Question: which of 11 crystals of space group R3 reaches a band gap of 2.971 eV, within 0.200 eV? I answer it one calculation at a time, with HSE06 in VASP.

The volume per atom of every candidate is already known from earlier calculations. I list them here.

| candidate | volume per atom (Å³) |
|---|---|
| NaFeBi2O6 | 13.459 |
| BaSrScBiO6 | 14.232 |
| BaCaScNbO6 | 13.246 |
| GaIn6As7 | 27.559 |
| ScAlGa2O6 | 9.882 |
| Sc3Al3WO12 | 10.434 |
| GaIn6Sb7 | 34.090 |
| HfZn2SnO6 | 11.517 |
| BaSrScSbO6 | 13.477 |
| Rh3IrSb4Se4 | 19.653 |
| Al3GaO6 | 8.758 |

I rely on a trend seen in earlier results for crystals of space group R3: a larger volume per atom usually means a smaller band gap. The first calculation, for GaIn6Sb7, gives 0.336 eV. Below target. The next choice is GaIn6As7, with a smaller volume per atom of 27.559 Å³, giving 0.500 eV. Too low a result was obtained, and the next candidate, Rh3IrSb4Se4, was picked for its smaller volume per atom of 19.653 Å³. Its result is 1.280 eV. That is below the target. Next is BaSrScSbO6, with a smaller volume per atom of 13.477 Å³. Result: 5.580 eV. A straight line through the last two results puts the target at a volume per atom of about 17.224 Å³. Of those left, BaSrScBiO6 comes nearest, at 14.232 Å³. It gives 3.759 eV. The search did not find the crystal. I expect its volume per atom to be between 14.232 Å³ and 19.653 Å³, given the results so far and the rule that guided the search. No untried candidate lies in that window. The nearest was BaSrScBiO6, at 3.759 eV.